We sought the pressure at which the Fermi velocity of TiAl (P4/mmm) reaches 3.68 ×10⁵ m/s to within 0.01 ×10⁵ m/s, using PBEsol calculations in the unnamed code. Runs are available at 0, 2, 4, 6 and 8 GPa and at no other settings.

An initial calculation at 6 GPa returned 3.77 ×10⁵ m/s. The value is too high, and one point alone does not indicate the direction of the trend. A second run at 4 GPa gave 3.74 ×10⁵ m/s. The last two results, joined by a straight line, point to about 0.0 GPa. A calculation at the nearest available setting, 0 GPa, gave 3.68 ×10⁵ m/s. With this value inside the tolerance, the search was concluded.